**Tuning the minimum direct gap of CdTe (zinc blende) through the thickness of a film with (110) faces**

Using Quantum ESPRESSO 7.5 and revPBE, we look for the thickness of a film with (110) faces at which the calculated minimum direct gap of CdTe (zinc blende) equals 1.62 eV, allowing a deviation of 0.01 eV. The crystal structures used here had been relaxed beforehand with PBEsol. For this task, the runs have been set up at 7, 9.3, 11.6 and 13.9 Å and at no other settings.

As a starting point we take 13.9 Å, and the result is 1.37 eV. Run one took an extreme setting and fell short. Settings on one side are all that is left. Trying 9.3 Å gives 1.57 eV. The direction was right, the distance too small. Going on to 7 Å, we get 1.62 eV. That is close enough to the target of 1.62 eV, and the search stops after three runs.